### Screening crystals of space group Ibam for a target minimum direct gap

The question is which of 9 crystals of space group Ibam reaches a minimum direct gap of 3.6 eV, within 0.1 eV. Each candidate is calculated in turn, with PBEsol in VASP 6.6.1. The volume per atom of every candidate is known from earlier calculations:

```
candidate  volume per atom (Å³)
Rb2SnAs2                   35.9
ZnSiO3                     14.1
Na2SnAs2                   27.9
Na2CdSe2                   25.8
Na3AgS2                    22.8
La2NCl3                    23.6
Cs2SnAs2                   39.0
Na2CaSe2                   29.6
K2SnAs2                    33.3
```

For crystals of space group Ibam, earlier results link volume per atom and minimum direct gap. A larger volume per atom mostly comes with a smaller minimum direct gap. The choice below follows this.

The search starts with Na2SnAs2. Result: 0.7 eV. The result is too low. Next is a crystal with a smaller volume per atom: Na3AgS2, with 22.8 Å³. It gives 2.5 eV. This is too low. The next choice is ZnSiO3, whose volume per atom is smaller, at 14.1 Å³. It gives 3.6 eV. The result is within the tolerance. This crystal is the answer. The search took three runs.